Candidates: 13 crystals of space group Pm-3m that contain tellurium. Target formation energy -1.345 eV/atom ± 0.060 eV/atom. One calculation per candidate, PBEsol, VASP 6.6.1. Volume per atom for each candidate, from earlier calculations:

| candidate | volume per atom (Å³) |
|---|---|
| Al4TeS3 | 19.084 |
| LaPb3Te4 | 33.787 |
| Cd4TeSe3 | 23.612 |
| La3PbTe4 | 33.147 |
| Pb4TeSe3 | 29.784 |
| Cu3SbTe4 | 22.933 |
| Cd4Te3Se | 25.993 |
| Ca4Te3S | 29.248 |
| Ge3SnTe4 | 27.104 |
| HgPb3Te4 | 31.924 |
| Hg3PbTe4 | 28.735 |
| Sr3SnTe4 | 35.147 |
| Ba4Te3S | 39.596 |

For crystals of space group Pm-3m that contain tellurium, earlier results give a trend: where the volume per atom is larger, the formation energy is mostly lower. The choice of candidates follows this.

Began with Ge3SnTe4, which gives -0.113 eV/atom. Above target, so larger volume per atom next: Ba4Te3S, volume per atom 39.596 Å³, gives -1.820 eV/atom. A line through the last two points gives volume per atom near 36.120 Å³. Sr3SnTe4, at 35.147 Å³, is nearest. Result -1.342 eV/atom. Sr3SnTe4: -1.342 eV/atom. Meets -1.345 eV/atom. Done after three runs.